The task is to find the biaxial strain in the (001) plane at which the density of Al4Sb3P (Pmm2) reaches 3.829 g/cm³, within 0.005 g/cm³. We answer this with PBEsol calculations in VASP. The available settings are -1, 0, +1 and +2 %. Nothing in between can be computed.

The first setting is 0 %, which gives 3.902 g/cm³.

The result so far is too high. Since stretching a crystal usually lowers its density, the next run uses +2 %, which gives 3.832 g/cm³. That is close enough to 3.829 g/cm³, and the search ends after two runs.